## Selecting from elemental crystals by elastic constant C44

Among 16 elemental crystals, we look for one with an elastic constant C44 of 63.26 GPa, within 2.00 GPa. The elastic constant C44 is calculated with PET-MAD-S 1.6 in UPET 0.3.1 for one candidate after another. For each candidate, the table lists the volume per atom from earlier calculations.

| candidate | volume per atom (Å³) |
|---|---|
| Zr (fcc) | 23.63 |
| Si (R-3) | 18.19 |
| Cu (fcc) | 11.46 |
| Ag (bcc) | 17.55 |
| Au (fcc) | 17.82 |
| Sb (Pm-3m) | 29.27 |
| Se (Pm-3m) | 22.32 |
| Te (P3_121) | 36.52 |
| Mg (bcc) | 22.49 |
| Sb (fcc) | 27.11 |
| Pd (fcc) | 14.89 |
| Sn (Pm-3m) | 28.63 |
| Ge (Pm-3m) | 19.13 |
| Cr (bcc) | 11.44 |
| Y (fcc) | 33.29 |
| Au (bcc) | 17.82 |

Earlier results for elemental crystals show that those with a larger volume per atom mostly have a lower elastic constant C44. We use this to guide the choice. Starting with Mg, we obtain 42.81 GPa. The value lies below the target. Moving to a smaller volume per atom, we calculate Ag, whose volume per atom is 17.55 Å³, and get 55.19 GPa. A linear estimate from the last two results points to a volume per atom of about 14.33 Å³. Of those left, Pd is nearest at 14.89 Å³. It gives 64.26 GPa. This value is within the tolerance, so this crystal is the one we wanted.